# Finding the biaxial strain in the (0001) plane that gives Cd3SeS2 (P3m1) a target strain normal to the plane

To find the biaxial strain in the (0001) plane at which Cd3SeS2 (P3m1) has a strain normal to the plane of 1.360 % (within 0.100 %), I ran a series of PET-OMAD-S calculations in UPET. It should be said that the calculations are restricted to -1.5, -0.75, +0.75 and +1.5 %.

At +0.75 %, the calculation gives -0.669 %. Because a crystal that is stretched in a plane usually gets thinner across it, and the current value is too low, the appropriate next step is -0.75 %. The run there gives 0.676 %.

Linearly, the target would be reached at about -1.51 %. The nearest setting available is -1.5 %, and it yields 1.383 %. The result is within the tolerance, which ends the search after three runs.